For Si6Sn5C (Cm), we look for the share of Sn replaced by Ge that brings the density of states near the Fermi level to 0.18 states/eV per atom, allowing a tolerance of 0.02 states/eV per atom. Each run is a calculation with PBE in GPAW. We should keep in mind that runs can only be made at the following settings: 0, 40, 60, 80 and 100 %.

We begin at 80 % and obtain 0.13 states/eV per atom. We are too low, but one run does not show which direction raises the value. A second run at 100 % gives 0.09 states/eV per atom. If we draw a straight line through the last two points, it meets the target near 55 %. We take 60 %, the closest setting we have, and obtain 0.18 states/eV per atom. This is within the tolerance, and the search is complete after three runs.